# Matching a target band gap within crystals that contain gallium

Which of these 10 crystals that contain gallium has a band gap of 1.292 eV, within 0.060 eV? I calculate the band gap one candidate at a time, with AM05 in Quantum ESPRESSO. I relaxed all crystal structures with PBE before these calculations.

The mean atomic mass is known in advance for all candidates:

```
candidate   structure  mean atomic mass (u)
Ta2Ga        P6_3/mmc                 143.9
Sc2GaInN4        Pmm2                  41.3
La3GaBr3        Pm-3m                 103.7
GaInSbAs   I2_12_12_1                  95.3
GaInSb2           R3m                 107.0
Ga2PCl           R-3m                  51.5
Ga4As3P           R3m                  66.8
Ga2InN3          P3m1                  49.4
AlGa5P6          P3m1                  46.8
ScAlGa2O6          R3                  30.7
```

Previous results for crystals that contain gallium link mean atomic mass and band gap. Those with a higher mean atomic mass mostly have a smaller band gap, and I choose on that basis. The first calculation, for Ga2PCl, gives 0.000 eV. Too low a result was obtained, and the next candidate, ScAlGa2O6, was picked for its lower mean atomic mass of 30.7 u. Its result is 3.775 eV. A linear estimate gives a mean atomic mass of about 44.4 u. Among the remaining candidates, AlGa5P6 is closest with 46.8 u. It gives 1.288 eV. AlGa5P6 meets the target with 1.288 eV.